This entry records the search for the biaxial strain in the (001) plane at which the volume per atom of TiRu3O8 (Immm) reaches 10.389 Å³, within 0.020 Å³. Each run is an r2SCAN calculation performed in VASP. Calculations are available only at the following settings: -0.8, 0, +0.8 and +1.6 %.

A first calculation at 0 % returns 10.505 Å³.

So far the result is too high. It is known that stretching a crystal usually gives it more volume. The search therefore moves to -0.8 %, which yields 10.380 Å³.

This is close enough to the target of 10.389 Å³ to satisfy the tolerance. The search therefore ends, having required two runs.

An interpolation between the calculated points places the exact value of 10.389 Å³ at roughly -0.742 %.